At which strain along [0001] under uniaxial stress does the uniaxial stress of SiC (wurtzite) reach -5.28 GPa, within 0.50 GPa? I answer this with PBE calculations in VASP 6.6.1. Calculations can be run at -1, -0.5, +0.5 and +1 %, but not at values in between or beyond these.

At -0.5 %, the first calculation yields -2.65 GPa. At this point the result was too high. It is known that more stretching needs more tensile stress, so the next run used -1 % and gave -5.33 GPa. The search is complete after two runs, as the result falls within the tolerance. Exactly -5.28 GPa would lie at about -0.991 %, interpolated between the runs.